I look for an electron affinity of 1.39 eV, within 0.10 eV, among 11 films with (11-20) faces. The calculations are done with AM05 in SIESTA, one crystal at a time. Before these calculations, the structures had been relaxed with another method, namely r2SCAN.

Here is the band gap of each candidate, as found in earlier calculations.

| candidate | crystal structure | film | band gap (eV) |
|---|---|---|---|
| CdPbTeS(11-20) | R3m | 6.3 Å | 1.93 |
| Zn2Cd3Se2S3(11-20) | R3m | 6.1 Å | 2.07 |
| LaLuO3(11-20) | P3m1 | 3.7 Å | 3.33 |
| Al2InPN2(11-20) | P3m1 | 3.5 Å | 2.12 |
| MnZn4Se5(11-20) | R3m | 4.1 Å | 1.21 |
| Ti2Pt2SiGe(11-20) | R3m | 10.4 Å | 0.15 |
| WO3(11-20) | P6/mmm | 12.4 Å | 0.56 |
| Cd5SeS4(11-20) | R3m | 8.3 Å | 1.84 |
| AlGa4P5(11-20) | R3m | 5.8 Å | 0.45 |
| Cd4TeS3(11-20) | R-3m | 3.9 Å | 1.27 |
| Al4GaAsP4(11-20) | R3m | 5.8 Å | 0.36 |

Earlier results tell me that, for films with (11-20) faces, the electron affinity mostly goes down when the band gap goes up. This guides which candidate I try next. For Zn2Cd3Se2S3(11-20), the first candidate, I find 3.74 eV. Since the value lies above the target, I choose a crystal with a larger band gap. This is LaLuO3(11-20) (3.33 eV), which gives 0.90 eV. Since the value lies below the target, I choose a crystal with a smaller band gap. This is Al2InPN2(11-20) (2.12 eV), which gives 3.48 eV. This is where the search ends without a match. The rule and the results both point to a band gap between 2.12 eV and 3.33 eV, and no untried candidate has one there. The nearest result belongs to LaLuO3(11-20), at 0.90 eV.